### Searching crystals of space group P-42m for a given effective electron mass

Our target is an effective electron mass of 0.151 mₑ, within 0.020 mₑ, among 10 crystals of space group P-42m. The effective electron mass is calculated one crystal at a time with PBEsol in VASP. Earlier calculations give us the band gap of every candidate, listed below.

<table>
<tr><th>candidate</th><th>band gap (eV)</th></tr>
<tr><td>Na2CaYCuS4</td><td>1.52</td></tr>
<tr><td>NaCaYCu2S4</td><td>1.25</td></tr>
<tr><td>AlGaB2N4</td><td>3.24</td></tr>
<tr><td>ScAl2InN4</td><td>2.31</td></tr>
<tr><td>ScAl2GaN4</td><td>2.96</td></tr>
<tr><td>Zn4Te2SeS</td><td>0.91</td></tr>
<tr><td>Al4SbAsP2</td><td>0.45</td></tr>
<tr><td>Al4Bi2SbAs</td><td>0.30</td></tr>
<tr><td>Cd4Te2SeS</td><td>0.42</td></tr>
<tr><td>Cu8SO3</td><td>0.68</td></tr>
</table>

We can use a trend from earlier results. For crystals of space group P-42m, the effective electron mass is mostly larger where the band gap is larger.

First up is Na2CaYCuS4, with an effective electron mass of 0.473 mₑ. That is too high, so next we take a crystal with a smaller band gap: Al4Bi2SbAs, whose band gap is 0.30 eV. It gives 0.028 mₑ. By a linear estimate, the target should sit at a band gap near 0.64 eV. So we try Cu8SO3, whose band gap of 0.68 eV is closest, and obtain 0.352 mₑ. A straight line through the last two results puts the target at a band gap of about 0.44 eV. Of those left, Al4SbAsP2 comes nearest (0.45 eV), and it gives 0.203 mₑ. The last two results, joined by a straight line, suggest a band gap of about 0.37 eV. Nearest among the rest is Cd4Te2SeS with 0.42 eV, and it comes out at 0.052 mₑ. Let's close this search. Our rule and the runs so far tell us the right crystal should sit between 0.42 eV and 0.45 eV in band gap. There is no remaining candidate in that interval. Of everything we computed, Al4SbAsP2 came closest, with 0.203 mₑ.